The aim is to find the biaxial strain in the (0001) plane at which LaLuO3 (P3m1) has a volume per atom of 14.53 Å³, to within 0.02 Å³. Each trial setting is calculated with SevenNet-0 using SevenNet 0.13.0. Runs are available at -2.4, -1.6, -0.8 and 0 % and at no other settings.

The search opens with a run at -0.8 %, which gives 14.64 Å³.

The value obtained so far is too high. Since stretching a crystal usually gives it more volume, the next run uses -2.4 %, which gives 14.39 Å³.

A straight line through the last two runs reaches the target at about -1.50 %. The nearest available setting is -1.6 %, which gives 14.52 Å³.

That is within the tolerance, and the search stops here, after three runs in total.